Goal: a volume per atom of 14.36 Å³ for Y3AlN4 (P-43m), within 0.20 Å³, by adjusting the share of Y replaced by Ti. Calculations: PET-MAD-S 1.6, UPET 0.3.1. I have 0, 33.3, 66.7 and 100 % to choose from when setting up runs, and nothing in between.

The first run, at 0 %, gives 16.03 Å³. The next run uses 66.7 % and gives 12.93 Å³. I chose it because the first run, made at the extreme setting, gave a result that was too high, so only settings on one side were left. From a linear estimate over the last two runs, the target should be near 36 %. The nearest setting I can use is 33.3 %: 14.38 Å³. This lies within the tolerance, which ends the search after three runs.